This page records a search among 16 crystals that contain zinc for a shear modulus of 91.52 GPa, with a tolerance of 3.00 GPa. Each candidate is calculated in turn with rigid-ion Morse in LAMMPS 22 Jul 2025.

The volume per atom of each candidate is already known from earlier calculations and is listed below.

| candidate | volume per atom (Å³) |
|---|---|
| Mg2Zn2SiGeO8 (Imm2) | 9.9 |
| MgZnSiO4 (Cm) | 11.2 |
| ZnSiO3 (R32) | 9.0 |
| Mg3ZnO4 (P-43m) | 12.0 |
| Ca2ZnCoSi4O12 (C2) | 11.2 |
| Nd2TiZnO6 (P4/mmm) | 12.3 |
| Zn4SiGeO8 (P3m1) | 10.7 |
| ZnGe2O5 (Cmcm) | 10.6 |
| MgZnSiO4 (I2_12_12_1) | 11.5 |
| Mg4ZnO5 (Immm) | 9.4 |
| Zn2NiO3 (Imm2) | 11.7 |
| MgZnO2 (R-3m) | 9.3 |
| Mg4Zn3O7 (Cm) | 9.3 |
| CaZnSn2O6 (R3) | 12.3 |
| Zn4SiSnO8 (I-4) | 12.4 |
| MnZn5O6 (P3m1) | 12.0 |

The choice is guided by earlier results for crystals that contain zinc, in which candidates with a larger volume per atom mostly have a lower shear modulus.

1. For MgZnSiO4 (Cm), the first candidate, the calculated shear modulus is 30.32 GPa.
2. The value falls short of the target, which points to a smaller volume per atom. The next candidate is MgZnO2, with 9.3 Å³, giving 106.72 GPa.
3. The linear estimate from the last two results is a volume per atom of about 9.7 Å³. The closest remaining candidate is Mg2Zn2SiGeO8, at 9.9 Å³, which gives 91.68 GPa.

This is the crystal we were looking for, so the search ends here.